### Finding the share of Ge replaced by Sn at which GeSe2 (I-42d) reaches a chosen volume per atom

To see at which share of Ge replaced by Sn GeSe2 (I-42d) attains a volume per atom of 29.878 Å³, within 0.100 Å³, we run a sequence of calculations with PBEsol in the unnamed code. The calculations are limited to a fixed set of settings, namely 0, 25, 50, 75 and 100 %, and no values in between are available.

The first run, at 100 %, gives 30.289 Å³.

With the first run at one end of the range and its value too high, there is only one direction left to search. 75 % comes next and yields 29.566 Å³. No setting delivers a result within the tolerance. The target of 29.878 Å³ is bracketed by the adjacent settings 75 % and 100 %, but neither one is close enough. We therefore report 75 %, with 29.566 Å³, as the nearest, and note that a linear estimate puts the target at about 86 %.